### Target Debye temperature: a search through crystals of space group I4/mmm

Among 10 crystals of space group I4/mmm, one with a Debye temperature of 142.90 K is sought. The tolerance is 20.00 K. Calculations use r2SCAN in GPAW 26.7.0 and cover one candidate per run. For each candidate, the volume per atom was calculated earlier. The table below collects these values.

```
candidate  volume per atom (Å³)
NbGe2                     16.20
BaLi2Se2                  23.35
C                          5.94
Au                        17.99
NbSi2                     14.68
NbP2                      14.39
NbAs2                     16.73
Al2Cu                     14.27
Li2NiH4                    8.39
WSi2                      13.48
```

Earlier results cover crystals of space group I4/mmm. Within this group, the Debye temperature is mostly lower when the volume per atom is larger. This trend guides the next choice. The first candidate is NbAs2. Its Debye temperature comes out as 440.61 K. The value lies above the target. So the next candidate should have a larger volume per atom. Au is chosen, at 17.99 Å³. Its result is 136.10 K. This crystal matches the target of 142.90 K. The search is complete after two runs.